The search covers 8 films with (10-11) faces that contain gold. The goal is a surface energy of 0.915 J/m², within 0.020 J/m². Each candidate is calculated in turn with EAM in LAMMPS 22 Jul 2025.

Earlier calculations provide the mean nearest-neighbour distance of every candidate. The table shows them.

| candidate | crystal structure | film | mean nearest-neighbour distance (Å) |
|---|---|---|---|
| Ag6Au7(10-11) | R-3m | 9.3 Å | 2.7346 |
| Ni3Au2(10-11) | R-3m | 7.0 Å | 2.5074 |
| AgAu4(10-11) | R-3m | 5.0 Å | 2.7062 |
| Ag3Au2(10-11) | R-3m | 9.9 Å | 2.7750 |
| AgAu(10-11) | R-3m | 5.0 Å | 2.7309 |
| AlAu4(10-11) | R-3m | 7.7 Å | 2.7498 |
| Cu4Au(10-11) | R-3m | 9.2 Å | 2.5152 |
| Ag2Au(10-11) | CdI2 type | 4.8 Å | 2.7780 |

For films with (10-11) faces that contain gold, earlier results link mean nearest-neighbour distance and surface energy. A larger mean nearest-neighbour distance usually comes with a lower surface energy. The next candidate is chosen on this basis. The search starts with Ag3Au2(10-11), whose surface energy is 1.092 J/m². That is too high. The next candidate has a larger mean nearest-neighbour distance. It is Ag2Au(10-11), at 2.7780 Å, and it gives 0.914 J/m². This is the crystal sought. The search took two runs.